We look for a crystal with a density of 5.8 g/cm³, within 0.2 g/cm³, among 10 crystals of space group Fm-3m. Candidates are calculated one at a time with PET-MAD-S 1.6, using UPET 0.3.1.

Each candidate's mean atomic mass is already available and is shown in the table below.

| candidate | mean atomic mass (u) |
|---|---|
| Sr2LiReO6 | 46.4 |
| NbW3 | 161.1 |
| Cs2LaAgCl6 | 72.5 |
| ZrSnPb2O6 | 72.0 |
| CaTiF6 | 25.2 |
| CaHfF6 | 41.6 |
| CaZrF6 | 30.7 |
| ZrTiGe2O6 | 38.0 |
| Cs2WCl6 | 73.6 |
| SrCaSn2O6 | 46.1 |

Earlier results for crystals of space group Fm-3m show that those with a higher mean atomic mass mostly have a higher density. This guides the choice of candidates. The search begins with Sr2LiReO6. Its density is 6.4 g/cm³. The result is above the target. We therefore move to a crystal with a lower mean atomic mass, namely CaHfF6 (41.6 u), which gives 3.6 g/cm³. The result is below the target. We therefore move to a crystal with a higher mean atomic mass, namely SrCaSn2O6 (46.1 u), which gives 5.8 g/cm³. With this result, the search for a crystal near 5.8 g/cm³ is complete.